The task is to find the pressure at which the minimum optical phonon frequency of GaP (R-3m) reaches 53.96 cm⁻¹, within 2.00 cm⁻¹. Calculations with LDA in VASP answer it. Settings are fixed in advance. They are 0, 4, 8 and 12 GPa, and runs are possible at these only.

At 12 GPa, the first calculation gives 50.02 cm⁻¹. No setting lies past the one used first. That first value was too low. The search can therefore move in one direction only. It moves to 8 GPa, which gives 59.64 cm⁻¹. The target, 53.96 cm⁻¹, sits between two neighbouring settings. These are 8 GPa and 12 GPa. Each result is outside the tolerance. 12 GPa gives the nearer value, 50.02 cm⁻¹. Interpolating between them gives roughly 10.4 GPa.